### SnC (wurtzite): thickness of a hydrogen-capped film with (10-10) faces required for a specified band gap

The band gap of SnC (wurtzite) depends on the thickness of a hydrogen-capped film with (10-10) faces, and PBEsol runs in GPAW 26.7.0 are used to find where it reaches 2.3 eV, within 0.1 eV. Only the settings 6.1, 9.2, 12.3 and 15.4 Å are supported for runs.

Starting at 12.3 Å, the run returns 1.6 eV.

The result lies below the target. To find the direction, a second run at 15.4 Å is needed, and it gives 1.5 eV.

The result moved away from the target, so the search turns to 6.1 Å, on the other side. It gives 2.3 eV.

With this result inside the tolerance, the workflow finishes after three runs.